**Memo: share of Ge replaced by Si needed to reach a target lattice parameter c for ZrAgGe2 (P4/nmm)**

The task is to locate the share of Ge replaced by Si at which ZrAgGe2 (P4/nmm) reaches a lattice parameter c of 9.309 Å, with a tolerance of 0.009 Å. Calculations were done with PBEsol in VASP. Runs are available only at 0, 37.5, 62.5, 75 and 100 %.

A first calculation at 75 % returns 9.351 Å. Since the value is too high and the direction is not yet known, a second run was made at 37.5 %. It gives 9.413 Å.

The value moved away from the target. At 100 %, on the other side, it is 9.303 Å. This lies within tolerance of the target of 9.309 Å, and the search ends after three runs. Between the runs, interpolation puts exactly 9.309 Å at about 96.9 %.